The aim here is to find the share of Te replaced by Se at which Bi3SbTe4S2 (Cm) has a formation energy of -0.305 eV/atom to within 0.005 eV/atom. We address this with optB88-vdW in CP2K. Runs are available at 0, 25, 50, 75 and 100 % and at no other settings.

Our first calculation was done at 75 %. It yields -0.393 eV/atom. The result is below the target, but from one run the direction to take is unclear. A run at 25 % gives -0.320 eV/atom. We are closer now but not there yet, so we went on to 0 % and found -0.304 eV/atom. This is within the tolerance of the target value, so the search ends here after three runs.